Wanted is the biaxial strain in the (001) plane at which the band gap of CeO2 (fluorite) comes to 2.02 eV, give or take 0.01 eV. The answer comes from calculations with PBEsol in CP2K. The available settings are limited to -1.5, -0.75, 0, +0.75 and +1.5 %.

The search starts at +0.75 %. The result is 1.95 eV. The value is too low. A single run gives no direction, so the next try is at -0.75 %. The result is 2.02 eV. The result is close enough to the target. No further runs are needed.